This search goes through 10 films that contain bromine to find an electron affinity of 2.30 eV, within 0.10 eV. One candidate is calculated at a time, using PBE in CP2K. Relaxation of the structures was done earlier, using PBEsol. The band gap of each candidate is known from earlier calculations:

| candidate | crystal structure | film | band gap (eV) |
|---|---|---|---|
| Cd2AsBr(11-20) | P3m1 | 6.2 Å | 0.4 |
| Si3GeBr(010) | – | 13 Å, H-capped, Br at the surface | 0.6 |
| Si2Ge2Br(010) | – | 13 Å, H-capped, Br at the surface | 0.3 |
| SrCaPBr(110) | P4/mmm | 6.1 Å | 1.2 |
| CsK3Na2Br6(11-20) | – | 7 Å, Na at the surface | 3.7 |
| Li2BrCl(11-20) | P3m1 | 8.0 Å | 5.3 |
| Si4Br(111) | – | 13 Å, H-capped, Br at the surface | 0.9 |
| Cs2TiBr2Cl4(110) | Imm2 | 18.0 Å | 1.7 |
| CsRb2K3Br6(11-20) | – | 7 Å, Rb at the surface | 3.8 |
| LiBr(10-10) | wurtzite | 10.7 Å | 4.9 |

Among films that contain bromine, a larger band gap mostly goes with a smaller electron affinity, according to earlier results. The search uses this as a guide.

The search starts with Si2Ge2Br(010), which gives 4.91 eV.

Since the value is too high, CsK3Na2Br6(11-20) is chosen next for its larger band gap, 3.7 eV. It gives 2.24 eV.

CsK3Na2Br6(11-20) gives 2.24 eV, which meets the target. The search needed two runs.